Which biaxial strain in the (0001) plane gives In4Te2SeS (P3m1) the right mean nearest-neighbour distance

At which biaxial strain in the (0001) plane does In4Te2SeS (P3m1) reach a mean nearest-neighbour distance of 2.7286 Å, within 0.0010 Å? We answer that by running PBE+D3(BJ) calculations in GPAW 26.7.0. We can only run it at -1.5, -0.75, 0, +0.75 and +1.5 %, so those are the settings to pick from.

At 0 %, the result is 2.7173 Å.

We know that stretching a crystal usually moves its atoms apart. With the current value too low, the sensible next step is +0.75 %, and that gives 2.7231 Å.

A straight line through the last two runs hits the target at about +1.46 %. The nearest setting we can use is +1.5 %, which gives 2.7289 Å.

This is close enough to 2.7286 Å, within the tolerance, so the search is done after three runs.